### The minimum direct gap of BaSrTi2O6 (R3m) and the biaxial strain in the (0001) plane that delivers it

Our target is a minimum direct gap of 2.455 eV for BaSrTi2O6 (R3m), within 0.010 eV, and the setting to vary is the biaxial strain in the (0001) plane. Each run is a PBE+U calculation in SIESTA. Each structure had first been relaxed with PBEsol, a separate method from that used for the calculations themselves. The choice is limited, as the calculations can be carried out only at -2, -1, 0, +1 and +2 %.

We begin at 0 %, which yields 2.513 eV.

Too high, then. Since one result says nothing about the direction of change, a further run follows at +2 %, producing 2.628 eV.

A linear estimate from the last two runs points to roughly -1.0 %, so the next run is at -1 %, the nearest available, giving 2.461 eV.

This falls within the tolerance of the target, and the search ends after three runs.

The table below lists every calculation described above, in the order in which it was carried out.

```
strain (%)  minimum direct gap (eV)
0                             2.513
2                             2.628
-1                            2.461
```